A target band gap and where to find it among crystals that contain nitrogen

The task is to find, among 8 crystals that contain nitrogen, one with a band gap of 0.8 eV (within 0.1 eV). Candidates are calculated one by one using HSEsol in VASP 6.6.1. The crystal structures were relaxed beforehand with r2SCAN. The mean atomic mass of each candidate is known in advance and listed here.

```
candidate   structure  mean atomic mass (u)
ScNbN2O          Cmmm                    36
GaIn2N3          Imm2                    57
LaN         rock salt                    76
AlInSb2N4       P-4m2                    55
Y3Sc2Al3N8         Cm                    34
Ga3AsPN          P3m1                    55
MgGeN2           P3m1                    31
BN           wurtzite                    12
```

For crystals that contain nitrogen, the mean atomic mass and the band gap have mostly moved in opposite directions in earlier results. So we pick candidates with that in mind. The search opens with BN, whose band gap is 6.4 eV. Since the result is too high, we turn to GaIn2N3, which has a higher mean atomic mass (57 u). It gives 1.0 eV. The last result sits above the target. Next comes LaN, with its higher mean atomic mass of 76 u, and it gives 0.7 eV. Found it after three runs. The search ends.